### Biaxial strain in the (001) plane as a means of adjusting the minimum direct gap of GeSnO4 (Cmmm)

The question was at which biaxial strain in the (001) plane the minimum direct gap of GeSnO4 (Cmmm) comes to 0.682 eV, within 0.020 eV. We answered it with PBEsol calculations in Quantum ESPRESSO 7.5. The geometries come from an earlier relaxation with PBE. Only the settings -2, -1, 0, +1 and +2 % can be computed.

The first run, at 0 %, gave 0.581 eV.

The result fell short of the target. A second run at +1 % was needed to see which way to move, and it gave 0.501 eV.

A straight line through the last two runs reaches the target at about −1.3 %. The nearest available setting is −1 %, which gave 0.674 eV.

This meets the tolerance. In total, the search required three runs.